Among 10 films with (001) faces, one is sought whose ionisation energy lies within 0.08 eV of 6.63 eV. Candidates are calculated one after the other, using LDA in VASP. The crystal structures had been relaxed with PBEsol before these calculations.

For each candidate, the band gap is known from earlier calculations. The values follow.

<table>
<tr><th>candidate</th><th>crystal structure</th><th>film</th><th>band gap (eV)</th></tr>
<tr><td>SrHfO3(001)</td><td>Pnma</td><td>11.5 Å</td><td>3.7</td></tr>
<tr><td>Hf2SeO3(001)</td><td>–</td><td>10 Å, Se at the surface</td><td>2.1</td></tr>
<tr><td>ZrSeO(001)</td><td>P2_13</td><td>11.6 Å</td><td>1.4</td></tr>
<tr><td>SrPbF4(001)</td><td>–</td><td>8 Å, Sr at the surface</td><td>4.4</td></tr>
<tr><td>ZrTiO4(001)</td><td>P2/c</td><td>12.7 Å</td><td>2.2</td></tr>
<tr><td>CaMgSi(001)</td><td>Pnma</td><td>4.1 Å</td><td>0.4</td></tr>
<tr><td>HfO2(001)</td><td>rutile</td><td>8.0 Å</td><td>3.1</td></tr>
<tr><td>TaAlO4(001)</td><td>–</td><td>10 Å, O at the surface</td><td>2.9</td></tr>
<tr><td>SnPbF4(001)</td><td>–</td><td>8 Å, Sn at the surface</td><td>3.7</td></tr>
<tr><td>Si3Ge2(001)</td><td>C2/m</td><td>10.6 Å, H-capped</td><td>1.2</td></tr>
</table>

Earlier data on films with (001) faces link the band gap to the ionisation energy. A larger band gap there mostly means a higher ionisation energy. This directs the search.

HfO2(001) is calculated first. It gives 5.55 eV. The result is below the target. The next candidate should have a larger band gap. SrPbF4(001), at 4.4 eV, gives 6.61 eV. The search ends with this crystal, after two runs. Its result is within the tolerance.